We screen 12 crystals that contain tantalum for a density of 6.993 g/cm³, with a tolerance of 0.200 g/cm³. Each calculation uses PET-MAD-S 1.6 in UPET and treats a single candidate. The mean atomic mass is already known for every candidate, as listed below.

| candidate | mean atomic mass (u) |
|---|---|
| ZrTa7Si8 (Pmmm) | 98.9 |
| Ta3NbC4 (R-3m) | 85.5 |
| Ta5MoC6 (P-3m1) | 89.4 |
| Ta2NbSbO10 (Amm2) | 52.6 |
| TaNbMo2 (P2/m) | 116.4 |
| TaNb2P3 (Cm) | 76.6 |
| TiTa2C3 (Immm) | 74.3 |
| Hf2TaNbC4 (Imma) | 84.9 |
| TiTaAl2 (P3m1) | 70.7 |
| TaNbBi2O10 (Pm) | 60.8 |
| TiTa5C6 (C2/m) | 85.4 |
| Sr2Ta2O7 (Fd-3m) | 59.0 |

Among crystals that contain tantalum, those with a higher mean atomic mass mostly have a higher density, according to earlier results. The search uses this trend.

Our first candidate, TiTa2C3, yields 11.423 g/cm³.

The result is too high. We therefore pick a crystal with a lower mean atomic mass: Ta2NbSbO10, at 52.6 u. It gives 5.132 g/cm³.

A straight line through the last two results puts the target at a mean atomic mass of about 59.0 u. Among the remaining candidates, Sr2Ta2O7 comes nearest, at 59.0 u. It gives 7.143 g/cm³.

With this result inside the tolerance, the search identifies this crystal and stops.